This search targets a band gap of 3.3 eV, within 0.1 eV, among 8 crystals that contain silicon. Each candidate is calculated separately with LDA in GPAW 26.7.0.

Earlier calculations give the mean nearest-neighbour distance of each candidate:

| candidate | structure | mean nearest-neighbour distance (Å) |
|---|---|---|
| Zr3Ti3SiGe2 | P-62m | 2.6394 |
| SiGe | Pmma | 2.3699 |
| Si2Ge5C | P3m1 | 2.2156 |
| NiRuSiGe | Pmn2_1 | 2.3505 |
| ZnSiP2 | I-42d | 2.2628 |
| ZrSi5N8 | I-4 | 1.7508 |
| SiO2 | P6_222 | 1.6142 |
| Zr2TiWSi4 | Pm | 2.5011 |

Earlier results for crystals that contain silicon show that a larger mean nearest-neighbour distance mostly goes with a smaller band gap, which guides the choice of candidates. The first candidate is NiRuSiGe, with a band gap of 0.0 eV. To raise the result, the search moves to a smaller mean nearest-neighbour distance with ZrSi5N8 (1.7508 Å), which gives 3.3 eV. No further candidates need to be examined, since this crystal meets the tolerance.